Here the question was which of 11 crystals of three elements reaches a formation energy of -0.51 eV/atom, to within 0.03 eV/atom. The candidates were done one after another with r2SCAN in VASP.

What we did know from the start is the mean atomic mass of each crystal:

| candidate | structure | mean atomic mass (u) |
|---|---|---|
| CaNiH3 | cubic perovskite | 20.36 |
| Bi2SbTe3 | P-3m1 | 153.75 |
| V10Si3Ge3 | P-62m | 50.72 |
| Si3CN4 | Pm | 19.04 |
| Si3Ge12Sn | Pm | 67.16 |
| Zr2AlB6 | R-3m | 30.48 |
| Si7SnC8 | R3m | 25.71 |
| Si4Ge3Sn | P-43m | 56.12 |
| In2TeSe | P4/mmm | 109.05 |
| Si2Sb2O7 | Fd-3m | 37.43 |
| SiSnP2 | I-42d | 52.19 |

For crystals of three elements, earlier results suggest a trend: the mean atomic mass and the formation energy tend to rise together, so those with a higher mean atomic mass mostly have a higher formation energy. This guides which one to pick.

The first candidate is In2TeSe, and its formation energy comes out at -0.16 eV/atom. Too high, so the next choice is a crystal whose mean atomic mass is lower. That is Si3Ge12Sn, at 67.16 u, and it comes out at 0.03 eV/atom. The result for Si3Ge12Sn moved away from the target, against the rule of thumb, so the mean atomic mass is not all that counts. The search goes on. To lower the result, a candidate with a lower mean atomic mass is needed. Si7SnC8, at 25.71 u, gives -0.14 eV/atom. This is more than the target, which points toward a lower mean atomic mass. Si3CN4, with 19.04 u, gives -0.52 eV/atom. That is close enough to -0.51 eV/atom, so the search stops with this crystal.